Target: a maximum atomic spin moment of 1.924 μB, with a tolerance of 0.100 μB, from a pool of 14 crystals that contain palladium. We calculate candidates one by one with AM05 in VASP. Structure relaxation was done first, with PBE, and the values here build on those structures. Here is the density of states near the Fermi level of each candidate, as found in earlier calculations.

```json
[
  {"candidate": "NiPd", "structure": "R-3m", "DOS within 0.2 eV of the Fermi level (states/eV per atom)": 1.732},
  {"candidate": "Fe2Co2NiPd", "structure": "P4/mmm", "DOS within 0.2 eV of the Fermi level (states/eV per atom)": 0.984},
  {"candidate": "Ni2Pd", "structure": "Immm", "DOS within 0.2 eV of the Fermi level (states/eV per atom)": 1.748},
  {"candidate": "NiPd", "structure": "C2/m", "DOS within 0.2 eV of the Fermi level (states/eV per atom)": 1.650},
  {"candidate": "PdRuGe", "structure": "P4/nmm", "DOS within 0.2 eV of the Fermi level (states/eV per atom)": 1.280},
  {"candidate": "CoPd", "structure": "C2/m", "DOS within 0.2 eV of the Fermi level (states/eV per atom)": 1.226},
  {"candidate": "Ni3Pd", "structure": "P4/mmm", "DOS within 0.2 eV of the Fermi level (states/eV per atom)": 1.817},
  {"candidate": "Fe3Pd", "structure": "Cu3Au type", "DOS within 0.2 eV of the Fermi level (states/eV per atom)": 1.151},
  {"candidate": "NiPdRu", "structure": "Fmm2", "DOS within 0.2 eV of the Fermi level (states/eV per atom)": 1.746},
  {"candidate": "MnPd", "structure": "R-3m", "DOS within 0.2 eV of the Fermi level (states/eV per atom)": 0.735},
  {"candidate": "Mn2ZnPd", "structure": "P4/mmm", "DOS within 0.2 eV of the Fermi level (states/eV per atom)": 0.655},
  {"candidate": "FePd", "structure": "R-3m", "DOS within 0.2 eV of the Fermi level (states/eV per atom)": 0.936},
  {"candidate": "CoPd", "structure": "R-3m", "DOS within 0.2 eV of the Fermi level (states/eV per atom)": 1.182},
  {"candidate": "Fe2CoPd", "structure": "P4/mmm", "DOS within 0.2 eV of the Fermi level (states/eV per atom)": 0.754}
]
```

Among crystals that contain palladium, a higher density of states near the Fermi level has mostly gone with a smaller maximum atomic spin moment in earlier results. That guides which candidate we try. The first candidate is Fe2CoPd, and its maximum atomic spin moment comes out as 2.862 μB. Too high, which points to a higher density of states near the Fermi level. Fe2Co2NiPd, at 0.984 states/eV per atom, gives 2.735 μB. Too high. We move to a higher density of states near the Fermi level and take CoPd (C2/m), with 1.226 states/eV per atom, which gives 1.913 μB. The search stops with this crystal, since it is the one we were looking for.